Our goal here is an effective electron mass of 1.318 mₑ for LaScO3 (Pnma), within 0.009 mₑ. We vary the biaxial strain in the (001) plane and calculate each setting with PBEsol in VASP. We can only run calculations at -2, -1, 0, +1 and +2 %, so those are the settings we have to work with.

Our first try is at 0 %, and it comes out at 1.232 mₑ. That is too low, and one run doesn't tell us which way to go, so we try +2 % next, which gives 1.323 mₑ. This one lands close enough to 1.318 mₑ, inside the tolerance, and the search ends.